For Ti2WMoC4 (C2/m), the biaxial strain in the (001) plane is sought at which the volume per atom equals 10.63 Å³ within 0.02 Å³. The search uses PET-MAD-S 1.6 as implemented in UPET. Runs may be carried out at 0, +1, +2 and +3 %, and at no other settings.

The first run, at 0 %, gives 10.21 Å³. The value so far is too low. Since stretching a crystal usually gives it more volume, the next setting lies on the side this indicates, and +1 % gives 10.35 Å³. The last two points, joined by a straight line, meet the target at around +3.0 %. Taking the nearest available setting, +3 %, the result is 10.63 Å³. The result is within tolerance, which concludes the search.